## Screening crystals of space group Cm by band gap

The task: among 9 crystals of space group Cm, find one with a band gap of 0.56 eV, within 0.10 eV. Each candidate takes an LAK calculation in VASP 6.6.1, run one after another. The structures themselves were relaxed with PBEsol, not with the method used for the values.

Each candidate's mean atomic mass is already available:

```json
[
  {"candidate": "AlGaIn6N8", "mean atomic mass (u)": 56.11},
  {"candidate": "WSiC2", "mean atomic mass (u)": 58.99},
  {"candidate": "Y2Sc2AlN5", "mean atomic mass (u)": 36.47},
  {"candidate": "Y2Sc2GaN5", "mean atomic mass (u)": 40.75},
  {"candidate": "Ta2BiPTe4O4", "mean atomic mass (u)": 98.02},
  {"candidate": "B4C", "mean atomic mass (u)": 11.05},
  {"candidate": "MnZnS2", "mean atomic mass (u)": 46.11},
  {"candidate": "Y2Sc2InN5", "mean atomic mass (u)": 45.26},
  {"candidate": "ScAl4GaN6", "mean atomic mass (u)": 25.55}
]
```

Earlier results show a rule for crystals of space group Cm: if the mean atomic mass is higher, the band gap is mostly smaller. The choice follows this rule.

First comes MnZnS2: 2.53 eV. Too high. We pick a crystal with a higher mean atomic mass, Ta2BiPTe4O4 (98.02 u), and get 0.52 eV. That is close enough to the target of 0.56 eV, so this crystal is the answer.